Search over shear strain between [010] and [001] for a prescribed mean nearest-neighbour distance of FeSbTe4 (P2/m)

At which shear strain between [010] and [001] does the mean nearest-neighbour distance of FeSbTe4 (P2/m) come to 2.645 Å within 0.001 Å? This was determined from a series of rev-vdW-DF2 calculations performed with VASP. Runs are available at 0, +1.8, +3.6 and +5.4 % and at no other settings.

A calculation at 0 % gives a value of 2.651 Å. Since the first run was made at an extreme setting and the value obtained was too high, the remaining settings all lie on one side. Of these, +1.8 % is the next, and it gives 2.649 Å.

A straight line through the last two runs reaches the target at about +5.4 %. The nearest available setting is +5.4 %, which gives 2.641 Å. A linear estimate based on the last two points places the target near +3.6 %. We therefore ran at +3.6 %, the closest setting available, and obtained 2.645 Å. With the target of 2.645 Å now matched within the tolerance, the search ends after four runs.